# Finding a crystal with a wanted band gap among crystals that contain aluminium

This search goes through 8 crystals that contain aluminium to find one with a band gap of 3.86 eV, within 0.10 eV. The band gap is calculated with G0W0@PBEsol in VASP, one candidate at a time. The structures used here were relaxed beforehand with a different method, PBE+D3(BJ).

The mean atomic mass of each candidate is already known, as listed in the table below.

```
candidate,structure,mean atomic mass (u)
Al2SeS,P-6m2,41.25
MgAl2SiO6,P-3m1,20.23
Al2PBr,R3m,41.21
AlGaO3,R3m,28.94
AlB3PN3,Pmm2,16.55
AlBN2,P-6m2,16.45
Al4TeSe2S,P3m1,53.19
AlB3N4,P-6m2,14.43
```

For crystals that contain aluminium, earlier results show a common pattern: when the mean atomic mass is higher, the band gap is mostly smaller. Let's use that to pick candidates.

We begin with Al2PBr. Its calculated band gap is 1.06 eV.

That falls short, so the next candidate is AlB3N4, with a lower mean atomic mass of 14.43 u. Its result is 5.22 eV.

Next, we draw a straight line through the last two results. It meets the target near a mean atomic mass of 23.18 u, so we take MgAl2SiO6, the closest remaining candidate at 20.23 u, and get 4.05 eV.

The value lies above the target. A crystal with a higher mean atomic mass is therefore next: AlGaO3, whose mean atomic mass is 28.94 u. It gives 3.89 eV.

Here we have found the crystal we wanted, after four runs.